**Searching crystals of space group Cc for a target Debye temperature**

The task is to find which of 9 crystals of space group Cc has a Debye temperature of 476.04 K, within 10.00 K. The Debye temperature is calculated for one candidate at a time, with MACE-MPA-0+D3(BJ) in MACE 0.3.16.

Each candidate's mean atomic mass is given in the following table.

```
candidate   mean atomic mass (u)
GaP3O9                        24
ZrSiN2O                       33
HfSiN2O                       50
NbCuO3                        41
TiGeN2O                       33
ZnSnAsP                       72
BaBrClO6                      39
MgZnSiGeO6                    29
In3SbP2                       88
```

Among crystals of space group Cc, a higher mean atomic mass mostly goes with a lower Debye temperature. Earlier results show this. The choice of candidate follows from it.

First candidate: BaBrClO6. The calculation gives 231.11 K. The result is too low. Next comes GaP3O9, with a lower mean atomic mass of 24 u. Its value is 559.03 K. A linear estimate from the last two results points to a mean atomic mass near 28 u. The closest candidate left is MgZnSiGeO6, with 29 u. Its result is 475.89 K. This crystal is the one sought. The search ends.